**Finding the biaxial strain in the (110) plane at which InSb (zinc blende) reaches a chosen in-plane stress**

The task in this exercise is to find the biaxial strain in the (110) plane that brings the in-plane stress of InSb (zinc blende) to -0.7 GPa, to within 0.1 GPa, using LDA as implemented in VASP 6.6.1. Calculations are available only at the following settings: -1.6, -0.8, +0.8 and +1.6 %.

The first run, at +0.8 %, gives 0.7 GPa.

Physics tells us that more stretching needs more tensile stress. With the current value too high, the search moves to -1.6 %, which gives -1.4 GPa.

Fitting a straight line to the last two results puts the target at roughly -0.80 %. Running at -0.8 %, the nearest setting, gives -0.7 GPa.

This is within the tolerance, so the search ends.